Searching crystals of two elements for a given density

The search covers 12 crystals of two elements. Target: a density of 6.82 g/cm³, within 0.20 g/cm³. Each candidate is calculated in turn, with PBE0 in the unnamed code. Below, each candidate appears with its known mean atomic mass.

```json
[
  {"candidate": "AlN (zinc blende)", "mean atomic mass (u)": 20},
  {"candidate": "CdSe (rock salt)", "mean atomic mass (u)": 96},
  {"candidate": "SnSe (rock salt)", "mean atomic mass (u)": 99},
  {"candidate": "SnO (P4/nmm)", "mean atomic mass (u)": 67},
  {"candidate": "TiSi (zinc blende)", "mean atomic mass (u)": 38},
  {"candidate": "CdS (zinc blende)", "mean atomic mass (u)": 72},
  {"candidate": "ZnSe (zinc blende)", "mean atomic mass (u)": 72},
  {"candidate": "NbTe (WC type)", "mean atomic mass (u)": 110},
  {"candidate": "HfO2 (P4_2/nmc)", "mean atomic mass (u)": 70},
  {"candidate": "Na2S (antifluorite)", "mean atomic mass (u)": 26},
  {"candidate": "CdSe (NiAs type)", "mean atomic mass (u)": 96},
  {"candidate": "GeS2 (P4_2/nmc)", "mean atomic mass (u)": 46}
]
```

Earlier results cover crystals of two elements. In these, the density is mostly higher where the mean atomic mass is higher. The search uses this as a guide. AlN is calculated first. It gives 3.27 g/cm³. Too low. SnO, with a higher mean atomic mass of 67 u, comes next. It yields 6.15 g/cm³. The value lies below the target. A candidate with a higher mean atomic mass is needed. CdS, at 72 u, gives 4.71 g/cm³. The result for CdS moved away from the target. This goes against the rule of thumb. The mean atomic mass alone does not decide the outcome. Since the result is below the target, I picked CdSe (rock salt), with a higher mean atomic mass of 96 u. Its result is 6.88 g/cm³. This crystal meets the target of 6.82 g/cm³. The search stops.